To find which of 14 crystals of space group R3m reached a mean nearest-neighbour distance of 2.6983 Å, within 0.0300 Å, candidates were calculated singly with PET-MAD-S 1.6 in UPET. The table gives the mean atomic mass of each candidate, known in advance.

```
candidate    mean atomic mass (u)
ZnRuP2                      57.10
LiNbO3                      29.57
CdSnN2                      64.78
Ga5Sb3As2                   86.37
Be2Cd2Te3Se                 88.08
Cu2PBr                      59.49
AlGaAsP                     50.65
CdPbS2                      95.93
Si2GeC2                     30.56
Si7Sn3                      55.27
Si7Ge3                      41.45
ZnAlAsS                     49.84
AlGa2In2Sb5                100.49
V6Bi3Sb                    105.44
```

Earlier results for crystals of space group R3m showed that those with a higher mean atomic mass mostly had a larger mean nearest-neighbour distance, and this guided the choice.

1. First came Si7Ge3, and its mean nearest-neighbour distance turned out to be 2.3703 Å.
2. With the result too low, the next pick was CdSnN2, whose mean atomic mass was higher at 64.78 u. It gave 2.0835 Å.
3. The value for CdSnN2 ended up further from the target, so the mean atomic mass evidently did not settle everything. The search proceeded. Since the value was below the target, V6Bi3Sb was tried next, with a higher mean atomic mass of 105.44 u. The result was 2.6775 Å.

This crystal met the target, and the search ended there.